The task is to find, among 8 crystals that contain bismuth, one whose formation energy is -1.38 eV/atom to within 0.06 eV/atom. Each candidate is calculated in turn with PBE in VASP.

From earlier calculations we already know the volume per atom of every candidate. These values are collected in the following table.

| candidate | structure | volume per atom (Å³) |
|---|---|---|
| YGa2BiO6 | R3 | 12.2 |
| Sm5Fe2Bi6 | Pbam | 29.8 |
| InBi | R-3m | 30.3 |
| Cu2GeBiP | P4mm | 20.7 |
| AlPb2BiO6 | Fm-3m | 13.2 |
| Ag3Bi | Cu3Au type | 21.0 |
| K2BiSbO6 | R3 | 17.0 |
| Ba2SrBiP | P4/mmm | 39.3 |

The search is guided by a trend seen in earlier results for crystals that contain bismuth, where a larger volume per atom mostly goes with a higher formation energy.

Our first calculation is for Ba2SrBiP, with a result of -0.95 eV/atom. That is too high, so we turn to a crystal with a smaller volume per atom: InBi, with 30.3 Å³. It gives 0.07 eV/atom. Here the rule of thumb fails: InBi takes us further from the target. The volume per atom alone does not decide the result, but we continue. Since we are above the target, we move to a smaller volume per atom. The candidate is AlPb2BiO6 (13.2 Å³), and it gives -1.39 eV/atom. So this crystal fits the target within the tolerance, and we stop here.